**Finding the pressure at which CdTe (zinc blende) reaches a target density**

The question is at which pressure the density of CdTe (zinc blende) reaches 6.64 g/cm³, within 0.08 g/cm³. This can be answered with calculations using PBEsol in the unnamed plane-wave code. The set of settings is fixed at -2, 0, 4.5 and 9 GPa, and runs outside that set are not possible.

The first run, at 4.5 GPa, gives 6.37 g/cm³. Here it helps to recall that pressure raises the density. The value is currently too low, so the next run uses 9 GPa and gives 6.79 g/cm³. No setting hits the target. The target of 6.64 g/cm³ lies between the results for 4.5 GPa and 9 GPa, which are neighbouring settings, but neither result is within tolerance. The closest is 9 GPa, with 6.79 g/cm³. A straight line between the two results reaches the target at about 7.4 GPa.